Search over the pressure for a target volume per atom of GeBi2Te2Se2 (I-4m2)

To locate the pressure giving a volume per atom of 31.0 Å³ (within 0.3 Å³) for GeBi2Te2Se2 (I-4m2), a series of PBE calculations was run in VASP 6.6.1. The grid of settings comprised 0, 2, 4 and 8 GPa only.

The initial setting was 2 GPa, giving 30.5 Å³. Because pressure lowers the volume per atom, and the result up to that point was too low, 0 GPa was chosen next. It gave 31.8 Å³. The settings 0 GPa and 2 GPa are neighbours, and the target of 31.0 Å³ lay between their results. Neither result fell within the tolerance, so the search ended without a match. The closest was 2 GPa at 30.5 Å³. A linear estimate between the two put the target near 1.2 GPa.